Looking through crystals of space group R3 for the right band gap

Here is the search for a band gap of 2.5 eV, within 0.1 eV, among 16 crystals of space group R3. Each candidate was calculated in turn with PBE in CP2K 2026.2. Here is the formation energy for each candidate, taken from earlier calculations:

\begin{tabular}{lr}
\hline
candidate & formation energy (eV/atom) \\
\hline
K6NbVSe8 & -1.094 \\
YCr2BiO6 & -2.078 \\
GaIn2BiS6 & -0.464 \\
Al3Pd4Si & -0.775 \\
SrMnFeSbO6 & -1.726 \\
GaBi3O6 & -1.101 \\
Li2ZrWO6 & -2.607 \\
Pt4Bi5P3 & -0.254 \\
Cr2BiSbO6 & -1.402 \\
CoNi3Si4 & -0.415 \\
SrMnFeBiO6 & -1.774 \\
Pd4TeS7 & -0.197 \\
Ni8Si7Ge & -0.332 \\
Ti2ZnCdO6 & -2.301 \\
Na5Li3HfO6 & -1.920 \\
Lu3GaO6 & -3.035 \\
\hline
\end{tabular}

To choose, I relied on what earlier results show for crystals of space group R3: where the formation energy is higher, the band gap is mostly smaller. Li2ZrWO6 came first and gave 3.3 eV. That is too high, so the next candidate needed a higher formation energy: YCr2BiO6, with −2.078 eV/atom. It gave 1.0 eV. The last two results, joined by a straight line, point to a formation energy of about −2.423 eV/atom. Among those left, Ti2ZnCdO6 is closest with −2.301 eV/atom. Its result was 3.1 eV. Unfortunately, the search ended without finding it. What the results and the search rule point to is a formation energy between −2.301 eV/atom and −2.078 eV/atom, and there is no untested candidate left in that range. The closest value was that of Ti2ZnCdO6, at 3.1 eV.